We search 13 silicon vacancies in crystals that contain germanium for one with a defect formation energy of 1.616 eV to within 0.060 eV, computing each candidate in turn with PBEsol in the unnamed plane-wave code.

Earlier calculations give the outward shift of the neighbours of each candidate:

```
candidate    crystal structure                                                                             defect  mean outward shift of neighbours (Å)
Pd5PtSi2Ge                  Pm                               Si vacancy (next to 8 Pd and 1 Pt), cell of 26 atoms                                  0.04
SiGe2Pb                   P3m1                                                       Si vacancy, cell of 35 atoms                                 -0.42
Si7Ge                       R3                                         Si vacancy (site 1 of 3), cell of 31 atoms                                 -0.41
Ta2W3Si5Ge5                 Cm                    Si vacancy (next to 1 Ge, 4 Si, 4 Ta and 1 W), cell of 44 atoms                                  0.00
SiGe3O8                   C2/m                                                       Si vacancy, cell of 47 atoms                                  0.12
W2Si3Ge                   Cmmm                          Si vacancy (next to 2 Ge, 3 Si and 5 W), cell of 23 atoms                                 -0.03
Mo3Si5Ge                  Fmm2                         Si vacancy (next to 3 Ge, 5 Mo and 2 Si), cell of 26 atoms                                 -0.01
CoIrSiGe                  P2_1                                                       Si vacancy, cell of 31 atoms                                  0.04
W2MoSi5Ge                   Cm                    Si vacancy (next to 1 Ge, 1 Mo, 4 Si and 4 W), cell of 26 atoms                                 -0.01
Si2GeSn                  P-6m2                                        Si vacancy (next to 4 Si), cell of 31 atoms                                 -0.20
Ti2SiGe                   P2/m              Si vacancy, +1.5% biaxial strain in the (001) plane, cell of 23 atoms                                 -0.01
Si3Ge4Sn            I2_12_12_1                                         Si vacancy (site 1 of 3), cell of 31 atoms                                 -0.28
Si5Ge3                    Amm2  Si vacancy (site 3 of 4), +1% biaxial strain in the (100) plane, cell of 31 atoms                                 -0.14
```

Earlier results for silicon vacancies in crystals that contain germanium show that a larger outward shift of the neighbours mostly goes with a higher defect formation energy, which guides the choice of candidates.

1. For the Si vacancy in W2MoSi5Ge, the first candidate, the defect formation energy comes out as 2.916 eV.
2. Since the value lies above the target, we choose the Si vacancy in W2Si3Ge, a crystal with a smaller outward shift of the neighbours (-0.03 Å). It returns 2.497 eV.
3. Too high: the next candidate needs a smaller outward shift of the neighbours. The Si vacancy in Si5Ge3, at -0.14 Å, yields 3.022 eV.
4. Against expectation, the value for the Si vacancy in Si5Ge3 moved away from the target, showing that outward shift of the neighbours is not all that counts. Since the value lies above the target, we choose the Si vacancy in Si3Ge4Sn, a crystal with a smaller outward shift of the neighbours (-0.28 Å). It returns 2.298 eV.
5. A linear estimate from the last two results places the target near an outward shift of the neighbours of -0.41 Å. The closest remaining candidate, the Si vacancy in Si7Ge at -0.41 Å, yields 1.649 eV.

With the target of 1.616 eV met, this crystal is the one sought, found after five runs.